The target is a volume per atom of 34.47 Å³ for MgTe (wurtzite), within 0.02 Å³. The setting to vary is the strain along [0001] under uniaxial stress. Each run uses PBE in Quantum ESPRESSO 7.5. The choice of setting is limited to 0, +0.8, +1.6 and +2.4 %.

At +0.8 %, the first run gives 34.60 Å³.
So far the value is too high. Since stretching a crystal usually gives it more volume, we move to 0 %. The result is 34.48 Å³.
This meets the target. At 0 % the value is 34.48 Å³.